**Finding the biaxial strain in the (0001) plane that gives SiC (wurtzite) a prescribed strain normal to the plane**

The strain normal to the plane of SiC (wurtzite) is to be brought to 0.127 %, with a tolerance of 0.020 %, by varying the biaxial strain in the (0001) plane. All values are obtained from non-SCC DFTB calculations in DFTB+ 25.1. It is assumed that runs are possible at -1.5, -0.75, +0.75 and +1.5 % and at no other settings.

The search is begun at −1.5 %, where 0.283 % is found. It is known that a crystal that is stretched in a plane usually gets thinner across it. With the current value too high, the setting is therefore moved to −0.75 %, and 0.126 % is obtained. The result agrees with the target within the tolerance, so the search is stopped after two runs. Interpolation between the calculated points places exactly 0.127 % at roughly −0.755 %.